Goal: a density of 8.200 g/cm³ for Nb6CN2 (P-3m1), within 0.020 g/cm³, by adjusting the biaxial strain in the (0001) plane. All runs use r2SCAN in VASP 6.6.1. Runs are possible at -3, -2, -1 and 0 %, and at no settings outside this list.

My first run is at 0 % and gives 7.980 g/cm³. So far the result has been too low. Stretching a crystal usually lowers its density, which is why I chose -2 % for the next run. The result was 8.163 g/cm³. Moving the same way again, I run at -3 %, since the last step did not go far enough. The result is 8.254 g/cm³. Neither -3 % nor -2 % is close enough, although the target of 8.200 g/cm³ lies between their results and no setting sits between them. The better of the two is -2 % at 8.163 g/cm³. Drawing a straight line between the two results, I estimate about -2.4 %.